A worked example: setting the lattice parameter b of B4SbAsP2 (Pmm2) through the share of Sb replaced by Bi

Our question concerns B4SbAsP2 (Pmm2): for which share of Sb replaced by Bi is its lattice parameter b equal to 6.7601 Å, within a tolerance of 0.0040 Å? We answer it by calculation, using UPET 0.3.1 with PET-OMAD-S. The available settings are limited to 0, 33.3, 66.7 and 100 %, and the answer must be sought among these.

We begin at 66.7 % and obtain 6.7514 Å.

So far the result is too low. To find out which direction raises it, we try 100 % and obtain 6.7736 Å.

At this stage we have tried the neighbouring settings 66.7 % and 100 %. The target of 6.7601 Å lies between their results, but neither falls within the tolerance, so the search stops here. The nearest result belongs to 66.7 % and equals 6.7514 Å. A linear estimate places the target at roughly 80 %.